A crystal is sought among 10 crystals of space group R3m whose longitudinal speed of sound lies within 0.1 km/s of 7.7 km/s. The candidates are calculated in turn with LDA, run in CP2K 2026.2. The table below gives the mean nearest-neighbour distance of every candidate, taken from earlier calculations.

| candidate | mean nearest-neighbour distance (Å) |
|---|---|
| Ge4Te3Se | 2.7069 |
| SnPbSeS | 2.8936 |
| Cd2TeS | 2.5836 |
| Al3GaBiAs3 | 2.4676 |
| ZnCdTe2 | 2.6579 |
| Hg2TeS | 2.5910 |
| Zn2TeS | 2.3798 |
| GaBP2 | 2.0553 |
| BiPTe2S | 2.7953 |
| GaAlAs2 | 2.4486 |

For crystals of space group R3m, earlier results suggest that a larger mean nearest-neighbour distance usually comes with a lower longitudinal speed of sound, so the choice follows that trend.

The calculation for GaAlAs2, the first candidate, gives a longitudinal speed of sound of 5.4 km/s. This is too low, so a crystal with a smaller mean nearest-neighbour distance is taken next: GaBP2, with 2.0553 Å. It gives 7.7 km/s. Since this value is within the tolerance of the target, the crystal is the one sought, found after two runs.